Here the search is over 9 crystals that contain sulfur for a density of 4.8 g/cm³, allowing 0.1 g/cm³. The calculations are done one at a time with PET-OMat-S in UPET.

As a guide, the mean atomic mass of all candidates is listed here.

```
candidate    structure  mean atomic mass (u)
PbS           P6_3/mmc                   120
AlGaIn2SeS5         P1                    57
Ta2CS             Amm2                   101
MgZnCd2S4          I-4                    55
Sn4Te2SeS         C2/m                   105
CoSO4             Cmcm                    26
MnGeS2            C2/m                    48
Cd3SeS2           Imm2                    80
Hg4TeSeS2           Cm                   134
```

To choose the next candidate, it helps that for crystals that contain sulfur a higher mean atomic mass has mostly gone with a higher density in earlier results.

Starting with Sn4Te2SeS, the calculated density is 5.9 g/cm³.

The value is above the target. A crystal with a lower mean atomic mass is needed, so I took Cd3SeS2 (mean atomic mass of 80 u), and it gives 4.9 g/cm³.

So this is the one, and the search ends after two runs.